The task is to find the strain along [1-100] under uniaxial stress at which the transverse strain of Zn5Se2S3 (R3m) reaches 0.67 %, within 0.07 %. This is answered by calculations with Stillinger-Weber in LAMMPS. A run may be performed at each of the settings -2, -1, +1 and +2 %, but at no other setting.

The search begins at +2 %, where the result is -0.65 %. The result so far is too low, and since a crystal that is stretched in one direction usually shrinks across it, the setting +1 % is the appropriate next step. It gives -0.33 %. A straight line through the last two runs reaches the target at about -2.1 %. The nearest available setting is -2 %, which gives 0.68 %. The target is reached at -2 %, where the result is 0.68 %. This required three runs.